The aim is to find which of 12 films that contain germanium has a surface energy of 0.755 J/m², within 0.040 J/m². The surface energy is calculated with MACE-MPA-0+D3(BJ) in MACE, one candidate at a time. The following table summarizes the mean nearest-neighbour distance of the candidates, as obtained in earlier calculations.

<table>
<tr><th>candidate</th><th>crystal structure</th><th>film</th><th>mean nearest-neighbour distance (Å)</th></tr>
<tr><td>TiGe2O6(001)</td><td>C2</td><td>17.6 Å</td><td>1.7625</td></tr>
<tr><td>Ge2SnN4(010)</td><td>P2_1/m</td><td>6.4 Å</td><td>1.8294</td></tr>
<tr><td>Ge3N4(0001)</td><td>P6_3/m</td><td>4.7 Å</td><td>1.7993</td></tr>
<tr><td>NaGeNO(100)</td><td>Pca2_1</td><td>14.0 Å</td><td>1.8907</td></tr>
<tr><td>Cu2GeSe3(010)</td><td>Cc</td><td>11.9 Å</td><td>2.3728</td></tr>
<tr><td>ThGeO4(001)</td><td>I4_1/a</td><td>8.6 Å</td><td>1.8759</td></tr>
<tr><td>Cs2GeI6(111)</td><td>Fm-3m</td><td>6.5 Å</td><td>3.0709</td></tr>
<tr><td>Cu2GeS3(010)</td><td>Cc</td><td>17.0 Å</td><td>2.2331</td></tr>
<tr><td>SiGe2Sn3C6(010)</td><td>Cm</td><td>15.3 Å</td><td>1.9737</td></tr>
<tr><td>Si3Ge6SnPb2(10-10)</td><td>P31m</td><td>12.4 Å</td><td>2.4922</td></tr>
<tr><td>Ga2GeS(110)</td><td>I-42d</td><td>7.9 Å</td><td>2.3860</td></tr>
<tr><td>SiGeN2O(001)</td><td>P2_1</td><td>14.4 Å</td><td>1.7038</td></tr>
</table>

Earlier results for films that contain germanium show that those with a larger mean nearest-neighbour distance mostly have a lower surface energy. This guides the choice of candidates.

Starting with SiGe2Sn3C6(010), the search obtains a surface energy of 1.485 J/m². This is too high, so the next candidate should have a larger mean nearest-neighbour distance: Si3Ge6SnPb2(10-10), with 2.4922 Å. It gives 0.692 J/m². A straight line through the last two results places the target at a mean nearest-neighbour distance of about 2.4510 Å. Of the remaining candidates, Ga2GeS(110) comes nearest, with 2.3860 Å, and it gives 0.699 J/m². The value falls short of the target. The next choice is Cu2GeSe3(010), which has a smaller mean nearest-neighbour distance of 2.3728 Å, and the calculation gives 0.642 J/m². Here the rule of thumb fails: Cu2GeSe3(010) moves the result away from the target. The mean nearest-neighbour distance alone cannot predict the outcome, so the search proceeds. Because the last result is too low, the search moves to a crystal with a smaller mean nearest-neighbour distance, namely Cu2GeS3(010) (2.2331 Å). The result is 0.750 J/m². Since this result is within the tolerance of the target value, the search among the candidates is complete.